Out of 11 crystals that contain antimony, I wanted one whose refractive index came to 1.450 within 0.030. I ran PBE calculations in VASP 6.6.1, one candidate after another.

The table below lists the minimum direct gap of each candidate, taken from earlier calculations.

| candidate | minimum direct gap (eV) |
|---|---|
| Cs3Sb2I9 (P-3m1) | 1.566 |
| Sr2AlSbO6 (Fm-3m) | 1.851 |
| PbSbAsO6 (P312) | 2.393 |
| KSbO3 (R-3) | 2.810 |
| KNaNbSbO6 (F-43m) | 2.265 |
| PbSb2O6 (P-31m) | 2.350 |
| LiBeSb (P6_3/mmc) | 1.453 |
| Tl3SbO3 (R3m) | 1.785 |
| TaSbO5 (Pm) | 1.726 |
| Li3SbO4 (P-43m) | 3.550 |
| Ca6SbPCl6 (P4/mmm) | 1.757 |

I relied on a trend seen in earlier results for crystals that contain antimony: a larger minimum direct gap mostly came with a lower refractive index.

First I calculated Tl3SbO3. Its refractive index was 2.594. The result was above the target, so the next candidate needed a larger minimum direct gap. I chose KSbO3 (2.810 eV), which gave 1.793. That was too high, so I took a crystal with a larger minimum direct gap next: Li3SbO4, with a minimum direct gap of 3.550 eV. It gave 1.460. The answer was Li3SbO4, at 1.460 against a target of 1.450, found after three runs.